Tuning the minimum direct gap of Ga3AlN4 (P3m1) through the biaxial strain in the (10-10) plane

We ask at which biaxial strain in the (10-10) plane the minimum direct gap of Ga3AlN4 (P3m1) reaches 2.55 eV within 0.03 eV, and answer this with PBE+D3(BJ) calculations in SIESTA 5.4.2. The calculations start from structures relaxed with PBEsol. We compute this quantity only at -2.4, -1.2, 0, +1.2 and +2.4 %.

The first run, at +1.2 %, gives 2.24 eV.

This lies below the target, and one point cannot show how the value changes, so a second run follows at -1.2 %. It gives 2.55 eV.

This run satisfies the tolerance and completes the search.